Calculations with PBEsol in the unnamed code serve to find the thickness of a film with (10-10) faces at which the mean nearest-neighbour distance of CdO (wurtzite) equals 2.1467 Å within 0.0020 Å. Runs could be performed at 6.3, 9.4, 12.6 and 15.7 Å and at no other settings.

The initial run at 9.4 Å yields 2.1222 Å. The value is too low, but one run cannot show the direction. A second run at 12.6 Å gives 2.1372 Å. Since the last step fell short in the right direction, the next run goes on to 15.7 Å and gives 2.1464 Å. The search thus ends after three runs, the target of 2.1467 Å being met within the tolerance.